In this section I look for the share of S replaced by Se that brings the mean nearest-neighbour distance of ScS (rock salt) to 2.620 Å, within 0.006 Å, with calculations done in UPET at the PET-OMAD-S level. Only the settings 0, 25, 50, 75 and 100 % were available for the runs.

Starting at 100 %, the calculation returns 2.698 Å.

Run one used an end setting and came out too high. That leaves settings on one side only. Next is 50 %, which gives 2.637 Å.

Drawing a straight line through the last two results, the target would be reached at about 36 %. The closest setting available is 25 %, and it gives 2.606 Å.

Neither 25 % nor 50 % meets the tolerance, although the target of 2.620 Å lies between their results and the two settings are neighbours. The closest result is 2.606 Å, from 25 %. Drawing a straight line between both results gives about 36 % for the target.

For reference, every run from this search is collected in the following table, in the order they were made.

```
share replaced (%)  mean nearest-neighbour distance (Å)
100                                               2.698
50                                                2.637
25                                                2.606
```